# Screening of films that contain aluminium for a target band gap

Target: a band gap of 2.40 eV, within 0.09 eV, among 15 films that contain aluminium. Each candidate is calculated separately with PBEsol in the unnamed plane-wave code.

The mean nearest-neighbour distance of each candidate, known from earlier calculations, is listed below.

```
candidate,crystal structure,film,mean nearest-neighbour distance (Å)
Y2Mn2AlSb(010),Amm2,7.9 Å,2.62
AlW2(001),Fmmm,19.6 Å,2.66
Zr2AlC(11-20),P6_3/mmc,4.9 Å,2.32
Hf2AlPt2Sb(110),I-42d,6.6 Å,2.60
AlGa4P2N3(11-20),R3m,3.4 Å,1.96
Al2CuAgTe4(100),I-42m,9.1 Å,2.55
AlP(11-20),wurtzite,17.4 Å,2.35
Al2RhOs(110),Heusler,4.2 Å,2.56
Al2S3(10-10),R-3c,5.2 Å,2.20
Al3InAs4(010),Cm,8.2 Å,2.45
GaAlAs2(11-20),R3m,18.0 Å,2.44
Al4CuPt(11-20),R-3m,6.2 Å,2.46
Al3Cu2(010),C2/m,4.4 Å,2.55
AlInO3(10-10),P6_3/mmc,8.5 Å,1.91
Al2GaIn3N6(010),Cm,14.9 Å,1.94
```

For films that contain aluminium, earlier results indicate that the band gap is mostly smaller when the mean nearest-neighbour distance is larger. This is used to select candidates.

Starting with AlW2(001) gives 0.00 eV.

Since the result falls short of the target, the search turns to AlGa4P2N3(11-20), whose mean nearest-neighbour distance is smaller, at 1.96 Å. Its result is 2.34 eV.

With a deviation from 2.40 eV inside the tolerance, this crystal is the one sought.